This search looks for the shear strain between [11-20] and [1-100] that brings the minimum direct gap of La2SO2 (P-3m1) to 3.83 eV within 0.01 eV. All runs use LAK in VASP. Relaxation of the structures had been done with PBE before this step. Runs are possible only at the following settings: 0, +2.25, +4.5 and +6.75 %.

A first run at +2.25 % comes out at 3.79 eV. The result lies below the target. To find out which way to move, a second run is made at +4.5 %, giving 3.74 eV.

A straight line through the last two runs reaches the target at about +0.4 %. The nearest available setting is 0 %, which gives 3.83 eV. Being within the tolerance, this result concludes the search.